It is to be determined at which isotropic strain an energy above the undeformed crystal of 9 meV/atom ± 1 meV/atom is obtained for CsPbCl3 (cubic perovskite). PBEsol calculations are run in the unnamed plane-wave code for this. No settings other than -3, -2.4, -1.8, -1.2 and −0.6 % are accessible for the runs.

The search is started at −2.4 %, where 16 meV/atom results. It is known that the energy rises as the crystal is deformed further. With the current value too high, the search was therefore moved to −1.2 %, which gave 4 meV/atom.

The results at −2.4 % and −1.2 % lie on either side of the target. A run at −1.8 %, in between, gives 9 meV/atom. With this, the target of 9 meV/atom is met within the tolerance, and the search is ended.